A beginner's guide to choosing among films with (11-20) faces by ionisation energy

Using PW91 in GPAW, we calculate the ionisation energy of one candidate at a time, looking among 9 films with (11-20) faces for one that gives 5.1 eV within 0.1 eV. Before these calculations, the crystal structures had been relaxed with a different method, PBEsol.

From earlier calculations, we already know the band gap of each candidate. They are listed here.

<table>
<tr><th>candidate</th><th>crystal structure</th><th>film</th><th>band gap (eV)</th></tr>
<tr><td>GaIn2As2P(11-20)</td><td>P3m1</td><td>8.3 Å</td><td>1.1</td></tr>
<tr><td>MgTiNi2Bi2(11-20)</td><td>R3m</td><td>4.3 Å</td><td>0.3</td></tr>
<tr><td>Li2HCl(11-20)</td><td>R-3m</td><td>11.6 Å</td><td>3.7</td></tr>
<tr><td>GeTe(11-20)</td><td>R3m</td><td>8.3 Å</td><td>0.6</td></tr>
<tr><td>InN(11-20)</td><td>wurtzite</td><td>7.1 Å</td><td>0.6</td></tr>
<tr><td>BaCaF4(11-20)</td><td>R-3m</td><td>4.1 Å</td><td>5.7</td></tr>
<tr><td>GaAlAs2(11-20)</td><td>R3m</td><td>14.0 Å</td><td>0.8</td></tr>
<tr><td>Al2GaAsP2(11-20)</td><td>P3m1</td><td>3.9 Å</td><td>2.0</td></tr>
<tr><td>ZnCdHgSe3(11-20)</td><td>P3m1</td><td>6.3 Å</td><td>1.3</td></tr>
</table>

Earlier results for films with (11-20) faces show that those with a larger band gap mostly have a higher ionisation energy. We can use this to guide our choice. To begin, we take ZnCdHgSe3(11-20), which gives 5.6 eV. To bring the value down toward the target, we try MgTiNi2Bi2(11-20), with a smaller band gap of 0.3 eV. The result is 4.2 eV. If the band gap and the result were linked by a straight line, the target would sit at about 0.9 eV. We choose GaAlAs2(11-20), whose band gap of 0.8 eV is closest, and get 5.0 eV. This lies within the tolerance, so the search ends with this crystal.